# A worked example: biaxial strain in the (001) plane and the band gap of Ba2LaTaO6 (C2/m)

Our question: at what biaxial strain in the (001) plane does the band gap of Ba2LaTaO6 (C2/m) reach 5.520 eV, within 0.004 eV? We answer it with G0W0@HSE06 calculations in VASP 6.6.1. The structures used here were not relaxed with the same method. They had been relaxed with r2SCAN first. Runs are possible at -3, -2, -1 and 0 %, and at no other setting.

First try: -2 %. This gives 5.429 eV. The value is below the target. With a single point we cannot yet see the direction. We try -1 %. The result is 5.508 eV. Right direction, too small a step. We continue to 0 %. There the value is 5.528 eV. Neither -1 % nor 0 % works. They are neighbouring settings, and the target of 5.520 eV lies between their results, but outside the tolerance of each. The best we can offer is 0 %, with 5.528 eV. A straight line between the two points crosses the target at about -0.4 %.